For In6As4PN (Pmm2) I looked for the biaxial strain in the (001) plane that gives an in-plane stress of -1.04 GPa, accepting a deviation of up to 0.20 GPa. The calculations were done with PBEsol in VASP 6.6.1. Only the following settings can be run: -2.4, -1.2, +1.2 and +2.4 %.

Starting point: +2.4 %, with a result of 1.77 GPa.

Status: the value is too high. From physics, more stretching needs more tensile stress. I therefore ran -1.2 % next, which returned -0.99 GPa. This is close enough to the target of -1.04 GPa, and the search ends after two runs.